# Pressure as a route to a target mean nearest-neighbour distance in GePb3C2 (P3m1)

The question here is the pressure at which GePb3C2 (P3m1) attains a mean nearest-neighbour distance of 2.4142 Å, within 0.0020 Å, and it is answered by calculations with PBEsol in the unnamed code. Runs could be performed at 0, 1, 2 and 3 GPa and at no other settings.

The first run, at 1 GPa, gives 2.4197 Å. Here the value was too high, and pressure usually brings the atoms closer together. The next setting chosen on that basis was 3 GPa, giving 2.4013 Å.

Drawing a straight line through the last two results puts the target near 1.6 GPa, so the next run is at 2 GPa, the closest setting available. It gives 2.4103 Å. The search therefore ends without a match. Its closest result is 2.4103 Å, obtained with 2 GPa. The target of 2.4142 Å lies between the results for 1 GPa and 2 GPa, and a straight line through them would reach it at roughly 1.6 GPa.